Our question is at what strain along [0001] under uniaxial stress the volume per atom of BaSr2O3 (P-3m1) reaches 18.04 Å³, allowing a tolerance of 0.01 Å³. To answer it, we run calculations with PBEsol in Quantum ESPRESSO. Only -3, -2, -1 and 0 % are available as settings for the runs, and any answer must be chosen from among them.

At −2 %, the starting point of the search, the result is 17.96 Å³. Since the result so far is too low and since stretching a crystal usually gives it more volume, the sensible next step is 0 %. Running it gives 18.12 Å³. A straight line through the last two runs reaches the target at about −1.0 %. The nearest setting available is −1 %, and it gives 18.04 Å³. That result is close enough to the target, 18.04 Å³, and the search ends after three runs.